r2SCAN calculations in VASP are used to find the biaxial strain in the (001) plane at which TaNb2CN2 (Imm2) has a volume per atom of 11.327 Å³, to within 0.040 Å³. Runs are limited to -3, -1.5, 0, +1.5 and +3 %.

At 0 % the calculation gives 10.984 Å³. The last result is too low, and stretching a crystal usually gives it more volume. The next run therefore uses +3 % and gives 11.336 Å³. This is within the tolerance, so the search ends. By interpolation, 11.327 Å³ exactly would fall at about +2.92 %.